This section looks for a crystal among 8 crystals that contain gallium whose minimum direct gap is 3.3 eV, give or take 0.1 eV. Candidates are calculated one by one with LAK in VASP 6.6.1. The structures used here come from a prior relaxation with r2SCAN. The mean atomic mass is already known for each candidate and is listed below.

\begin{tabular}{lr}
\hline
candidate & mean atomic mass (u) \\
\hline
GaIn3Se4 (I-42m) & 91.3 \\
Sc3Al2GaN6 (Amm2) & 28.5 \\
Ga5SbAs3P (R3m) & 72.6 \\
AgGaS2 (Pmn2\_1) & 60.4 \\
Ga2O3 (C2/m) & 37.5 \\
Ga2SbAs (Pmm2) & 84.0 \\
Ti2GaPt2Sb (I-42d) & 112.9 \\
GaN (wurtzite) & 41.9 \\
\hline
\end{tabular}

Looking at earlier results for crystals that contain gallium, a higher mean atomic mass usually comes with a smaller minimum direct gap. The search makes use of this. Our first calculation, for GaIn3Se4, yields 0.4 eV. The last result is too low, which points to a crystal with a lower mean atomic mass. For Ga2O3, with 37.5 u, we get 3.3 eV. This is the crystal we were looking for, so the search stops here.